At which thickness of a film with (110) faces does the electron affinity of Li3PSe2S2 (Fmm2) come to 3.2 eV? We accept results within 0.1 eV. The calculations use PBE in GPAW. The runs are limited to 5.8, 8.7, 11.6 and 14.4 Å.

The first result, at 11.6 Å, is 3.7 eV. This is above the target. We cannot yet tell which way to move. A second run at 8.7 Å gives 3.6 eV. The last change was in the right direction. It was not enough, so we go on to 5.8 Å. This gives 3.2 eV. So the target of 3.2 eV is met within the tolerance. It took three runs.

All the runs described above are listed here in order.

```
thickness (Å)  electron affinity (eV)
11.6                              3.7
8.7                               3.6
5.8                               3.2
```